# Tuning the minimum direct gap of K2Se (antifluorite) by pressure

At which pressure does K2Se (antifluorite) have a minimum direct gap of 3.38 eV? Tolerance 0.03 eV. Runs use HSE06 in PySCF 2.15.1. Note on geometry. Relaxed earlier with PBEsol, a different method. Settings are limited to 0, 1, 2 and 4 GPa. Other values cannot be run.

Run 1, at 0 GPa, gives 3.14 eV.

Too low at the first run, which sat at the edge of the settings. So we can only go one way. The next run uses 2 GPa. Result: 3.46 eV.

Target lies between the results at 0 GPa and 2 GPa. Next: 1 GPa, in between. It gives 3.31 eV.

Target 3.38 eV sits between 1 GPa and 2 GPa. No available setting in between. Neither result is within the tolerance. Closest: 1 GPa, 3.31 eV. Straight-line estimate for the target: about 1.5 GPa.

Run list, oldest first:

```
pressure (GPa),minimum direct gap (eV)
0,3.14
2,3.46
1,3.31
```